## A target elastic constant C33 sought across crystals of space group P6/mmm

Out of 13 crystals of space group P6/mmm, the search looks for one with an elastic constant C33 of 271.1 GPa ± 20.0 GPa. Each candidate is calculated in turn with PBEsol in VASP.

For reference, the mean nearest-neighbour distances of the candidates, taken from earlier calculations, are as follows.

```
candidate  mean nearest-neighbour distance (Å)
SrIn2                                   3.1053
ThCu2                                   2.6842
Cu2Mo                                   2.4433
ScP2                                    2.5192
SrAl2                                   2.9106
SrGa2Pt3                                2.6761
CrP2                                    2.4373
Mg3ScB8                                 2.0010
SrGa2                                   2.7916
NbGa2                                   2.6267
TiB2                                    1.9490
Al2Mo                                   2.5817
LuCo3B2                                 2.1820
```

In earlier results for crystals of space group P6/mmm, the elastic constant C33 was mostly lower when the mean nearest-neighbour distance was larger. This tendency is used to select among the candidates. The first calculation, for Cu2Mo, yields 451.8 GPa. The value is above the target. Next comes a crystal with a larger mean nearest-neighbour distance: SrGa2, at 2.7916 Å. Its result is 66.6 GPa. A linear estimate from the last two results places the target near a mean nearest-neighbour distance of 2.6067 Å. The closest remaining candidate is NbGa2, at 2.6267 Å, which yields 288.4 GPa. The search therefore ends with this crystal, having required three runs in total.